Among 16 crystals that contain gallium, we seek one whose band gap equals 1.923 eV within 0.100 eV. The band gap is computed with WC in SIESTA, for a single candidate per run. We took the crystal structures from an earlier relaxation with PBEsol.

For every candidate, the mean atomic mass is known beforehand. It is given in the following table.

```
candidate	structure	mean atomic mass (u)
Ti3Ga	P6_3/mmc	53
Al3Ga4BAs4N4	P3m1	45
Al3GaO6	Cm	25
SrGa2As2	P2_1/c	75
GaCuTe2	I-42d	97
GaAgAsBr	Cc	83
GaInSb2	R3m	107
YGa2InN4	R3m	50
GaIn2As3	P3m1	87
Sc2GaN3	I4/mmm	34
ScAlGa2O6	P1	31
BaLiGaP2	I-4m2	55
GaAu4Sn	R3	163
GaCo3	P6_3/mmc	62
CaGa2As2	P2_1/c	66
GaN	wurtzite	42
```

Among crystals that contain gallium, a higher mean atomic mass mostly goes with a smaller band gap, as earlier results show. We use this to choose which candidate to calculate.

The first calculation, for YGa2InN4, gives 0.858 eV. The value falls short of the target. A candidate with a lower mean atomic mass is Al3GaO6 (25 u), and its result is 3.646 eV. The last two results, on a straight line, point to a mean atomic mass of roughly 40 u. Among those left, GaN is closest (42 u). Result: 1.959 eV. This value matches the target of 1.923 eV, so the crystal is the one sought, and we stop here.